Pressure needed for a chosen mean nearest-neighbour distance in AlCo (CsCl type)

The question is which pressure gives AlCo (CsCl type) a mean nearest-neighbour distance of 2.426 Å, within 0.002 Å. It was answered by calculations with PBEsol in GPAW. Bear in mind that we can only look at 0, 3, 6 and 12 GPa, since those are the settings for which runs can be done here.

The first run, at 0 GPa, gives 2.451 Å.

The value so far is too high. Since pressure usually brings the atoms closer together, the next setting to try is 6 GPa, which gives 2.427 Å. That meets the target within the tolerance, which ends the search after two runs.